## Setting the volume per atom of YbMnCrBi2 (P3m1) by adjusting the biaxial strain in the (0001) plane

At which biaxial strain in the (0001) plane does the volume per atom of YbMnCrBi2 (P3m1) reach 27.496 Å³, within 0.040 Å³? Calculations with PBE in VASP answer this. The available settings are 0, +1, +2 and +3 %, and no other values can be run.

The search begins with a run at 0 %, which gives 26.726 Å³.

The value so far is too low. Since stretching a crystal usually gives it more volume, the next setting to try is +1 %, which gives 26.989 Å³.

A straight line through the last two runs reaches the target at about +2.9 %. The nearest available setting is +3 %, which gives 27.518 Å³.

No more runs are needed, since this result is within the tolerance of the target.